Reaching a target band gap in MgTi2O5 (Cmcm) by varying the biaxial strain in the (001) plane

This study searches for the biaxial strain in the (001) plane that brings the band gap of MgTi2O5 (Cmcm) to 2.77 eV, to within 0.01 eV, using PBE calculations in Quantum ESPRESSO 7.5. Runs can be performed at 0, +0.5, +1 and +1.5 %, and at no settings in between.

At 0 %, the first calculation gives a value of 2.80 eV. The opening run sat at one end of the available settings, and the value it produced was too high. The remaining candidates all lie on one side, so +0.5 % comes next. Its result is 2.77 eV. The value is close enough to the target, and the search ends after two runs.